For SiO2 (rutile), the thickness of a film with (100) faces is varied until the ionisation energy comes to 8.749 eV within 0.010 eV. Method: vdW-DF-cx, program: VASP. The crystal structures had been relaxed beforehand with PBEsol. Calculations can be carried out at 4.2, 6.3, 8.4 and 10.5 Å and at no other settings.

A first run at 8.4 Å gives 8.805 eV. This is too high. The direction is not known from one run, so a second run is made at 4.2 Å. It gives 8.996 eV.

Moving the other way, to 10.5 Å, a value of 8.746 eV is obtained. The result lies within the tolerance of the target, so the search was ended after three runs.